A wanted work function among films with (010) faces

The aim is to find, among 10 films with (010) faces, one with a work function of 4.62 eV, to within 0.02 eV. Candidates are calculated one after another with LDA, using SIESTA 5.4.2. Earlier calculations give the following values of mean nearest-neighbour distance for the candidates.

```
candidate       crystal structure                     film  mean nearest-neighbour distance (Å)
TiNbMo2(010)                 Imm2                    8.8 Å                                2.609
CrMo(010)                       –  11 Å, Cr at the surface                                2.497
Au2GeSn3(010)                   –   8 Å, Au at the surface                                2.705
Cu2GeSe3(010)                Imm2                    5.9 Å                                2.338
FeNiPd(010)                  Imm2                    7.0 Å                                2.437
Ti2Cr3Mo5(010)                  –  11 Å, Ti at the surface                                2.565
Al2GeSn3(010)                   –   8 Å, Al at the surface                                2.735
TaNbMo2(010)                    –   9 Å, Nb at the surface                                2.700
PdSi(010)                    Pnma                    5.2 Å                                2.377
IrWO4(010)                   Cmmm                   10.0 Å                                1.942
```

To choose among the candidates, we use what earlier results show for films with (010) faces: a larger mean nearest-neighbour distance mostly comes with a smaller work function. For PdSi(010), the first candidate, the result is 4.74 eV. That is above the target, so the next candidate has a larger mean nearest-neighbour distance: FeNiPd(010), at 2.437 Å. It gives 4.63 eV. The result is within the tolerance. This is the crystal we were searching for.